This page records a search for the biaxial strain in the (001) plane at which the density of BaSrCuP2 (Cmc2_1) comes to 4.568 g/cm³, with a tolerance of 0.006 g/cm³. All runs use PET-OMAD-S in UPET 0.3.1. Only the settings -1, 0, +1 and +2 % are available for runs.

Starting at 0 %, the result is 4.484 g/cm³.

The value so far is too low. Since stretching a crystal usually lowers its density, the next run moves to -1 %, which gives 4.566 g/cm³.

The result lies within the tolerance, which ends the search after two runs.